We search 12 crystals of three elements for one with a minimum direct gap of 3.06 eV, within 0.20 eV, computing candidates one by one with HSE06 in VASP 6.6.1. Geometries were relaxed with PBE before the runs reported here. The table below lists the mean atomic mass of each candidate, which is already known.

\begin{tabular}{lrr}
\hline
candidate & structure & mean atomic mass (u) \\
\hline
HfTeS & F-43m & 112.7 \\
TaNb3N4 & Pmm2 & 64.5 \\
NaLiSe2 & P6\_3/mmc & 47.0 \\
GaAgSe2 & I-42d & 83.9 \\
YCoO3 & Pnma & 39.2 \\
Ge2Bi2Te5 & Cm & 133.5 \\
Zn3CdO4 & P3m1 & 46.6 \\
SiGeO4 & Pmn2\_1 & 27.5 \\
KSbO3 & R-3 & 41.8 \\
BaMg2Sb2 & P-3m1 & 85.9 \\
SiGeO4 & I-4m2 & 27.5 \\
RbBH4 & F-43m & 16.7 \\
\hline
\end{tabular}

The choice is guided by earlier results for crystals of three elements: where the mean atomic mass is higher, the minimum direct gap is mostly smaller.

1. For SiGeO4 (I-4m2), the first candidate, the result is 5.71 eV.
2. With the result too high, we turn to GaAgSe2, which has a higher mean atomic mass (83.9 u). Result: 1.23 eV.
3. The linear estimate from the last two results is a mean atomic mass of about 60.9 u. TaNb3N4, with 64.5 u, is nearest among those left and gives 1.18 eV.
4. This run on TaNb3N4 went the wrong way, showing that mean atomic mass is not the only factor. We continue the search. Since the result falls short, the next pick has a lower mean atomic mass: YCoO3 at 39.2 u, yielding 3.15 eV.

Here the search ends, since this is the crystal that was looked for.